# Identification of a crystal with a given effective electron mass among crystals that contain aluminium

The question considered here is which of 14 crystals that contain aluminium has an effective electron mass of 0.051 mₑ, within 0.010 mₑ. The effective electron mass is calculated for one candidate at a time with r2SCAN in GPAW. The band gap of each candidate, known from earlier calculations, is listed in the table below.

```
candidate,band gap (eV)
Al5InN6 (Cm),3.193
Al3SbAsP (P3m1),0.858
CaAlInTe2S2 (C2),2.749
Al3InO6 (Pm),2.381
AlB2PN2 (I-4m2),1.420
AlGaIn2As4 (P-42m),0.756
LiAlSn (half-Heusler),0.355
AlGa3P3N (R3m),0.371
ScAlIn2O6 (R3),3.229
Al3GaIn2Sb2As4 (Cm),0.997
LaLu5Al2O12 (Cm),4.615
CsAlS2 (C2/c),4.104
AlGaIn2S6 (R3),1.396
AlGa3Cd2S8 (C2),2.869
```

For crystals that contain aluminium, previous results indicate that the effective electron mass is mostly larger where the band gap is larger. The choice of the next candidate is based on this trend.

1. The first calculation concerns AlGa3Cd2S8, and the result is 0.245 mₑ.
2. This is too high, so a crystal with a smaller band gap is taken next: AlGaIn2S6, whose band gap is 1.396 eV. It gives 0.135 mₑ.
3. A smaller band gap is called for, as the last value was too high. For AlGaIn2As4, with a band gap of 0.756 eV, the calculation gives 0.056 mₑ.

The calculation for AlGaIn2As4 gives 0.056 mₑ, which satisfies the target of 0.051 mₑ. In all, three runs were made.